# Searching among crystals of three elements for a target minimum direct gap

The task is to find, among 8 crystals of three elements, a crystal whose minimum direct gap is 0.32 eV, within 0.07 eV. Each candidate is calculated in turn with OFR2 as implemented in VASP 6.6.1.

The mean atomic mass of each candidate is already known and is listed below.

| candidate | structure | mean atomic mass (u) |
|---|---|---|
| KMgF3 | cubic perovskite | 24 |
| Pb2SeS | P4/mmm | 131 |
| AlAgS2 | P3m1 | 50 |
| ZrTeO | P4/nmm | 78 |
| Ba5Se4S | Immm | 103 |
| KNbO3 | P4mm | 36 |
| ZrSO | P4/nmm | 46 |
| CsNbO3 | P4mm | 55 |

The choice of the next candidate follows a tendency seen in earlier results for crystals of three elements, where a higher mean atomic mass mostly goes with a smaller minimum direct gap.

We start with KNbO3, which gives 2.49 eV.

The result lies above the target. Moving to a higher mean atomic mass, we calculate ZrTeO (mean atomic mass 78 u) and find 0.99 eV.

From the last two results, a linear estimate suggests a mean atomic mass of about 97 u. We therefore calculate Ba5Se4S, whose mean atomic mass of 103 u is the closest left, and obtain 2.17 eV.

The result for Ba5Se4S moved away from the target, against the rule of thumb, so the mean atomic mass is not all that counts. The search continues. Since the result is too high, the next candidate should have a higher mean atomic mass. We choose Pb2SeS, with 131 u, and obtain 0.31 eV.

With this result, the crystal sought has been found, after four runs in total.